For InP (zinc blende), the band gap should come to 2.079 eV, within 0.040 eV. Calculations with HSE06@PBE in GPAW determine the share of In replaced by Ga needed. A relaxation with PBEsol preceded these calculations and fixed the structures. Calculations are available only at the following settings: 0, 25, 50, 75 and 100 %.

The first run, at 25 %, gives 1.604 eV.

The result falls short of the target. A second run at 75 %, needed to find the direction, yields 2.070 eV.

This lies within the tolerance of the target, so the search ends after two runs.